The task: find the biaxial strain in the (0001) plane at which BN (wurtzite) has a minimum direct gap of 8.37 eV, within 0.01 eV. We calculate with PBE+D3(BJ) in VASP. Runs are available at -0.75, 0, +0.75 and +1.5 % and at no other setting, so the answer must be one of these.

At 0 %, our first run yields 8.30 eV. We fall short of the target, but one point does not tell us which way to move. A second run at +0.75 % gives 8.19 eV.

A straight line through the last two runs reaches the target at about −0.48 %. The nearest available setting is −0.75 %, which gives 8.37 eV. This result meets the target within the tolerance, and the search ends.